The aim was to find the pressure for which Mo3Sb2 (R-3m) has a lattice parameter c of 20.01 Å, to a tolerance of 0.02 Å. Calculations were carried out with PBE in SIESTA 5.4.2. Runs are available at 0, 3, 6 and 9 GPa and at no other settings.

The first calculation, at 3 GPa, gave 20.28 Å. It is known that pressure usually shortens the lattice parameters. With the current value too high, the search moved to 6 GPa, where the result was 20.14 Å. From a linear estimate through the last two runs, the target should be reached at roughly 8.8 GPa. At 9 GPa, the closest accessible setting, the value was 20.02 Å. The result is within the tolerance, and no further runs were needed. In total the search took three runs.